The task is to find which of 13 crystals that contain germanium has a minimum direct gap of 1.863 eV, to within 0.100 eV. The minimum direct gap is calculated for one candidate at a time with vdW-DF-cx in SIESTA. The geometries used here are those obtained from an earlier relaxation with PBEsol.

Each candidate's mean atomic mass is known in advance, as shown here.

```
candidate            mean atomic mass (u)
SiGeO4 (C2/m)                       27.45
Si3Ge5 (Cm)                         55.93
ZnGeO3 (R32)                        37.20
Al4GeO8 (C2/m)                      23.73
Cs2Ge2Br3Cl3 (P4mm)                 75.71
Ge2SnO6 (C2)                        40.00
Si3GeSn (Cm)                        55.12
SiGeSn2O8 (I-4)                     38.84
Si3Ge3N8 (R3)                       29.59
ZrHf2Si2GeN8 (C2)                   49.22
Ge3Sn3N8 (R3)                       49.01
GeO2 (P4_12_12)                     34.88
CsNaGeCl6 (F-43m)                   49.03
```

Earlier results for crystals that contain germanium show that those with a higher mean atomic mass mostly have a smaller minimum direct gap. This guides the choice of candidates.

SiGeO4 was calculated first and gives 2.781 eV. Since the value is too high, the search moves to a higher mean atomic mass and takes SiGeSn2O8 (38.84 u), which yields 1.481 eV. The straight line through the two latest results meets the target at a mean atomic mass of about 35.49 u. Among the remaining crystals GeO2, with 34.88 u, is closest, and its result is 3.354 eV. From the last two results, a linear estimate puts the target at a mean atomic mass of roughly 38.03 u. Among those left, ZnGeO3 is nearest with 37.20 u. It yielded 1.888 eV. ZnGeO3 gives 1.888 eV, which satisfies the target. In total, four runs were needed.